Crystals that contain sulfur screened for a given minimum direct gap

A minimum direct gap of 0.816 eV, within 0.050 eV, is looked for among 13 crystals that contain sulfur. Candidates are calculated singly with PBE+D3(BJ) in GPAW.

The mean nearest-neighbour distance of each candidate, known from earlier calculations, is listed in the table below.

| candidate | structure | mean nearest-neighbour distance (Å) |
|---|---|---|
| ZrPbS2F2 | P4mm | 2.467 |
| Sn5Se8S2 | P-3m1 | 2.692 |
| CdS | NiAs type | 2.723 |
| WSeS | P6_3mc | 2.452 |
| HfSn3S8 | P-3m1 | 2.567 |
| WMoSe3S | Cm | 2.468 |
| SnS2 | Fd-3m | 2.577 |
| LiScS2 | P3m1 | 2.392 |
| ZrHf3Se2S6 | Pm | 2.561 |
| ZrSnSe2S2 | P-3m1 | 2.633 |
| AlPS4 | P-42c | 2.106 |
| VReTeS3 | Pmn2_1 | 2.402 |
| Hf5Se4S6 | P-3m1 | 2.575 |

For crystals that contain sulfur, earlier results indicate that the minimum direct gap is mostly smaller when the mean nearest-neighbour distance is larger. This trend was applied when selecting candidates.

For ZrPbS2F2, the first candidate, a minimum direct gap of 1.813 eV is calculated. Too high a value is found, so the search moves to a larger mean nearest-neighbour distance. For CdS, with 2.723 Å, 0.706 eV is obtained. Following a straight line through the last two results, a mean nearest-neighbour distance of about 2.698 Å should fit. Sn5Se8S2, with 2.692 Å, is the nearest remaining and gives 0.815 eV. This crystal matches the target of 0.816 eV within the tolerance and is taken as the result of the search.